What we set out to find was the biaxial strain in its plane that brought the mean nearest-neighbour distance of W2Se3S (single layer) to 2.5002 Å within 0.0006 Å, using PBEsol calculations in VASP. Only the settings -0.5, 0, +0.5 and +1 % are admissible for the calculations.

The first run, at +0.5 %, gave 2.5040 Å. At this point the value was too high. We knew that stretching a crystal usually moves its atoms apart, so we moved to 0 %, which gave 2.5000 Å. This result was close enough to the target of 2.5002 Å, and the search ended after two runs. Interpolated between the runs, the exact value of 2.5002 Å sat at about +0.025 %.